For Al2CoNi (P4/mmm), the biaxial strain in the (110) plane is sought at which the net spin moment per atom equals 0.033 μB to within 0.008 μB. The net spin moment per atom is calculated with PBE using Quantum ESPRESSO. Only the settings -3.6, -2.4, -1.2 and 0 % were available for the calculations.

At 0 %, the result was 0.157 μB. Because the first run was made at the extreme setting and its result was too high, the search can proceed in one direction only. The run at -2.4 % followed and gave 0.037 μB. The target is thus met within the tolerance, and the search concludes.